We look for the biaxial strain in the (0001) plane that brings the strain normal to the plane of GePb2S3 (P-3m1) to -1.2 % (tolerance 0.2 %), calculating with PBE in VASP. Runs are only possible at the settings -2.4, -1.2, +1.2 and +2.4 %.

The first run, at -2.4 %, gives 2.2 %.

The current result is too high, and a crystal that is stretched in a plane usually gets thinner across it. The search therefore moves to -1.2 % and obtains 1.1 %.

From a linear estimate the target lies at about +1.3 %. Running at the nearest setting, +1.2 %, yields -1.1 %.

With -1.1 % at +1.2 %, the target of -1.2 % is reached after three runs.